**A worked search through crystals of space group Amm2 for a given density**

Here it is shown how one of 13 crystals of space group Amm2 can be found with a density within 0.200 g/cm³ of 7.589 g/cm³. Each calculation is made with MACE-MPA-0+D3(BJ) in MACE 0.3.16 and covers a single candidate. For all candidates, the mean atomic mass is known in advance. It is given in the table below.

```
candidate	mean atomic mass (u)
Ba3HfTi2O9	55.3
MgV2O6	24.7
KScZr2O6	36.2
KLaRu2O6	47.6
KHf2BiO6	70.1
ZnSnO3	46.4
KYHf2O6	58.1
K2PtI3Br	104.8
MgZn3SeS3	49.4
AlB5P2N4	16.6
KScHf2O6	53.7
Zn3CdO4	46.6
KLaHf2O6	63.1
```

For crystals of space group Amm2, the mean atomic mass and the density have mostly risen together in earlier results: a higher mean atomic mass went with a higher density. The next candidate is chosen on this basis.

First, KScZr2O6 is calculated, and a value of 4.160 g/cm³ is found. A higher mean atomic mass should bring the value up, so KHf2BiO6 is chosen, with 70.1 u. Its result is 8.173 g/cm³. By a linear estimate through the last two points, a mean atomic mass of about 65.2 u would be needed. Of the candidates not yet calculated, KLaHf2O6 comes nearest, at 63.1 u, and its result is 7.561 g/cm³. Since the result is close enough to the target, 7.589 g/cm³, this crystal is taken as the answer.